The question addressed here is the biaxial strain in the (11-20) plane needed for the density of GaSe (P-6m2) to reach 4.960 g/cm³ within 0.020 g/cm³. It is answered by r2SCAN+D3(BJ) calculations run in VASP. Calculations are available only at -2, -1, 0, +1 and +2 %.

A first calculation at 0 % yields 5.039 g/cm³. It is known that stretching a crystal usually lowers its density. Given a result that is too high, the search continued with +1 %, which gave 4.952 g/cm³.

This satisfies the tolerance around the target 4.960 g/cm³, and the search concludes after two runs. The runs, interpolated, suggest that exactly 4.960 g/cm³ corresponds to about +0.91 %.